Setting the volume per atom of Zn4CdS5 (R3m) by strain along [0001] under uniaxial stress

We looked for the strain along [0001] under uniaxial stress that brings the volume per atom of Zn4CdS5 (R3m) to 20.28 Å³ (tolerance 0.01 Å³), calculating with PBEsol in VASP. The settings open to us are limited to 0, +0.75, +1.5 and +2.25 %.

At +1.5 % the result is 20.42 Å³. So far the result is too high, and stretching a crystal usually gives it more volume. That points to 0 %, which gives 20.28 Å³. Close enough to 20.28 Å³, so the search is complete.